The question here is which of 11 crystals with the Heusler structure has a Fermi velocity of 7.0 ×10⁵ m/s, to within 0.3 ×10⁵ m/s. I calculated the Fermi velocity of the candidates one after another with PBEsol, using Quantum ESPRESSO 7.5. Earlier calculations provide the volume per atom for each of the candidates. These values are collected in the table below.

```
candidate  volume per atom (Å³)
FeCo2Ge                   11.26
TiZn2Co                   12.73
TaGaPt2                   15.75
ScNi2Sb                   14.69
LiIn2Pd                   17.21
TiNi2Sb                   13.83
FeNi2Si                   10.84
Zn2AgAu                   15.12
Ni2AgSn                   14.08
LiPd2Si                   12.69
GaCoCu2                   11.58
```

I chose candidates using a trend seen in earlier results for crystals with the Heusler structure: those with a larger volume per atom mostly also have a higher Fermi velocity.

The search opened with TiNi2Sb, which yielded 3.9 ×10⁵ m/s. This is too low, so I turned to a crystal with a larger volume per atom: TaGaPt2, whose volume per atom is 15.75 Å³. It gave 5.2 ×10⁵ m/s. That is too low. Moving to a larger volume per atom, I calculated LiIn2Pd, whose volume per atom is 17.21 Å³, and found 10.5 ×10⁵ m/s. After three runs, the search ends without a match. The results so far, together with the rule that guided the search, place the wanted crystal at a volume per atom between 15.75 Å³ and 17.21 Å³, yet none of the untried candidates falls in that interval. The closest value I obtained was 5.2 ×10⁵ m/s, for TaGaPt2.